Calculations with mBJ in VASP are used to identify, among 10 crystals that contain caesium, a crystal with a minimum direct gap of 2.1 eV, within 0.3 eV. Candidates are taken one at a time. The structures used here had been relaxed previously with a separate method, PBE. The following table gives the known mean atomic mass of every candidate.

```json
[
  {"candidate": "CsRbCd2F6", "structure": "Fm-3m", "mean atomic mass (u)": 55.72},
  {"candidate": "Cs3KAg2Bi2", "structure": "Pm", "mean atomic mass (u)": 133.94},
  {"candidate": "Cs2NaGaF6", "structure": "Fm-3m", "mean atomic mass (u)": 47.25},
  {"candidate": "CsRbI8", "structure": "Pc", "mean atomic mass (u)": 123.36},
  {"candidate": "CsGaS2", "structure": "C2/c", "mean atomic mass (u)": 66.69},
  {"candidate": "CsPbF3", "structure": "I4/mcm", "mean atomic mass (u)": 79.42},
  {"candidate": "Cs2KGaF6", "structure": "Fm-3m", "mean atomic mass (u)": 48.86},
  {"candidate": "CsAlH4", "structure": "Cmc2_1", "mean atomic mass (u)": 27.32},
  {"candidate": "CsInTeSe", "structure": "Fmmm", "mean atomic mass (u)": 113.58},
  {"candidate": "CsSbH2O4", "structure": "P2_1", "mean atomic mass (u)": 40.09}
]
```

The choice was guided by a trend found in earlier results for crystals that contain caesium: where the mean atomic mass is higher, the minimum direct gap is mostly smaller. For the first candidate, CsPbF3, the minimum direct gap comes out as 4.4 eV. The result lies above the target, so CsInTeSe, whose mean atomic mass is higher at 113.58 u, is calculated next. It yields 2.3 eV. This crystal is therefore the one sought.